# Tuning the lattice parameter a of CuBiAsCl (R3m) through the pressure

In this example we search for a value of the pressure. At that value, the lattice parameter a of CuBiAsCl (R3m) should be 3.8502 Å, give or take 0.0060 Å. We use PBE+D3(BJ) in Quantum ESPRESSO 7.5 for every run. Keep in mind that only a few settings are available. They are 0, 1, 2, 3 and 4 GPa.

First we try 0 GPa. We obtain 3.8923 Å.

The current value is too high. Here the physics helps, since pressure usually shortens the lattice parameters. The next setting is therefore 1 GPa. It gives 3.8623 Å.

The direction was correct, but the step was too small. So we try 2 GPa. The result is 3.8321 Å.

No setting hits the target this time. The neighbours 1 GPa and 2 GPa give results on either side of 3.8502 Å. Neither is within the tolerance. The nearer one is 1 GPa, at 3.8623 Å. If we join the two results with a straight line, it reaches the target at about 1.4 GPa.